Screening crystals that contain phosphorus for a target linear thermal expansion coefficient at 300 K

One candidate at a time, PBE calculations in VASP give the linear thermal expansion coefficient at 300 K of 10 crystals that contain phosphorus, until one reaches 3.52 ×10⁻⁶/K within 0.20 ×10⁻⁶/K.

Earlier calculations give the Debye temperature of each candidate, listed below.

| candidate | elastic Debye temperature (K) |
|---|---|
| Al4Sb3P (P-43m) | 319 |
| AlB2P3 (Imm2) | 794 |
| BP (zinc blende) | 1065 |
| AlP (zinc blende) | 543 |
| InP (zinc blende) | 291 |
| Al4SbP3 (P-43m) | 436 |
| Ir2P (antifluorite) | 335 |
| Al2SbP (P-4m2) | 368 |
| Ru2P (antifluorite) | 334 |
| AlInP2 (P-4m2) | 377 |

The choice of candidate follows a trend from earlier results for crystals that contain phosphorus: where the Debye temperature is higher, the linear thermal expansion coefficient at 300 K is mostly smaller. The search starts with Al4Sb3P, which gives 4.78 ×10⁻⁶/K. With the value too high, AlP follows, with a higher Debye temperature of 543 K. It yields 3.59 ×10⁻⁶/K. This crystal is the one that was looked for, and the search ends after two runs.